Which of the crystals that contain magnesium has the transverse speed of sound we want

Among 15 crystals that contain magnesium, is there one whose transverse speed of sound comes to 2.0 km/s, within 0.1 km/s? The transverse speed of sound of each candidate is worked out in turn, using PBEsol in the unnamed plane-wave code.

Previous calculations supply the volume per atom of all the candidates, gathered in the table below.

```
candidate      structure  volume per atom (Å³)
Mg3SeO6              R-3                 10.26
MgZr2As3Cl        P4/mmm                 21.55
MgZnO2              Cmmm                 12.36
SrMg2InSn           I4mm                 27.29
MgTiO3               R3c                 10.16
CaMg2ZnCd2Se6         Cm                 27.39
MgSiO3               R-3                  8.84
MgIn2O4           spinel                 12.81
Mg3Zn2CdSe6         P31m                 25.13
MgZrTa2O8             P2                 11.57
Mg2NiO3             Immm                  9.14
MgSn2Br6           P-31m                 30.66
Mg2ZnCd2S5          Imm2                 22.66
MgAs2O6             C2/m                 12.46
MgZnCd2Te4          Amm2                 32.31
```

The choice is guided by what earlier results show for crystals that contain magnesium: those with a larger volume per atom mostly have a lower transverse speed of sound.

For MgIn2O4, the first crystal calculated, the transverse speed of sound is 3.2 km/s. To bring the value down, the next choice has a larger volume per atom: MgZr2As3Cl, at 21.55 Å³, giving 2.9 km/s. That is too high, so the next candidate should have a larger volume per atom: CaMg2ZnCd2Se6, with 27.39 Å³. It gives 1.6 km/s. A linear estimate from the two latest results places the target at about 25.59 Å³ in volume per atom. Mg3Zn2CdSe6, at 25.13 Å³, is the closest remaining candidate, giving 2.0 km/s. This is the crystal being sought, so the search ends here.